At what pressure does In2CuSn (C2/m) arrive at a Fermi velocity of 11.398 ×10⁵ m/s, give or take 0.006 ×10⁵ m/s? The search below answers this with PBEsol+D3(BJ) calculations in GPAW 26.7.0. The structures themselves were not optimized in this step but had already been relaxed with PBEsol. Because runs can only be performed at 0, 0.5, 1, 1.5 and 2 GPa, the question comes down to choosing among these settings.

A first calculation at 0 GPa yields 11.373 ×10⁵ m/s. The search began at the edge of the range, where the result turned out too low. That narrowed the options to settings on one side only, and the following run, with 0.5 GPa, gives 11.402 ×10⁵ m/s. The result sits close enough to the target to count as a hit, and the search finishes after two runs. An interpolation between the runs puts the point of exactly 11.398 ×10⁵ m/s at roughly 0.431 GPa.